Among 12 crystals of space group R-3m, a crystal is sought whose maximum atomic spin moment equals 0.61 μB to within 0.09 μB. Candidates are calculated one after the other with r2SCAN in GPAW 26.7.0. The crystal structures used here had previously been relaxed with PBEsol. Earlier calculations provide the density of states near the Fermi level for each candidate, as given in the following table.

| candidate | DOS within 0.2 eV of the Fermi level (states/eV per atom) |
|---|---|
| Ga2Fe4Co | 0.6 |
| AlCo | 0.8 |
| Ni5Cu3 | 0.9 |
| Co5Cu3 | 0.7 |
| Al2Fe4Co | 0.6 |
| In2Fe4Co | 0.6 |
| LiVTe2 | 0.8 |
| Fe6Si | 0.6 |
| FeNi | 0.8 |
| ZnCrTe2 | 0.4 |
| MnZnTe2 | 0.4 |
| CoPd | 1.0 |

In earlier results for crystals of space group R-3m, the density of states near the Fermi level and the maximum atomic spin moment mostly move in opposite directions: a higher density of states near the Fermi level goes with a smaller maximum atomic spin moment. This is used to select candidates.

1. A first calculation for AlCo yields 1.16 μB.
2. Since the value is too high, a candidate with a higher density of states near the Fermi level follows, namely Ni5Cu3 with 0.9 states/eV per atom. The calculation gives 0.61 μB.

This candidate meets the target of 0.61 μB: Ni5Cu3 gives 0.61 μB. The search required two runs.